Calculations with r2SCAN in the unnamed code are run on 9 crystals of space group R-3m, one after the other, until one has an effective electron mass of 0.51 mₑ within 0.02 mₑ.

Earlier calculations give the band gap for each candidate. These values are listed below.

\begin{tabular}{lr}
\hline
candidate & band gap (eV) \\
\hline
RbBiO2 & 1.1 \\
LiInAg6O4 & 0.8 \\
HfGe5N8 & 1.4 \\
Ca3LiMgB3N6 & 2.6 \\
Ca3MgC4N8 & 4.0 \\
Sc3In2N5 & 1.6 \\
MgZnSe2 & 0.9 \\
La4Zr3HfO14 & 4.6 \\
ZrSi5N8 & 2.2 \\
\hline
\end{tabular}

The choice is guided by earlier results for crystals of space group R-3m. In these, the effective electron mass is mostly larger where the band gap is larger.

A first calculation on MgZnSe2 gives 0.24 mₑ. The result falls short of the target. We move to ZrSi5N8, with a larger band gap of 2.2 eV, and get 0.51 mₑ. This crystal is the one that was looked for.